Target: a density of 4.840 g/cm³ ± 0.010 g/cm³ for TiC (rock salt). The setting varied is biaxial strain in the (001) plane, and each run is a PBEsol calculation in the unnamed plane-wave code. The available settings are limited to -1.2, 0, +1.2 and +2.4 %.

A first calculation at 0 % returns 5.026 g/cm³. It is known that stretching a crystal usually lowers its density. As the value at this point was too high, +1.2 % was chosen next and returned 4.934 g/cm³. On a straight-line estimate the target falls at about +2.4 %, so the next run is at the nearest setting, +2.4 %. It gives 4.843 g/cm³. That lies close enough to 4.840 g/cm³, and the search stops after three runs.